Task: determine the share of Te replaced by S for which the mean nearest-neighbour distance of ZnCd3Te4 (P-43m) equals 2.51 Å to within 0.01 Å, using PBEsol calculations in VASP. We may carry out runs at 0, 25, 50, 75 and 100 % and at no intermediate or additional settings.

The first run, at 75 %, gives 2.45 Å. Too low, but the direction cannot be judged from one point. A second run at 100 % gives 2.41 Å. The last step went the wrong way, so we go to 50 %, on the other side. It gives 2.51 Å. The result agrees with the target of 2.51 Å within the tolerance, so no further runs are needed.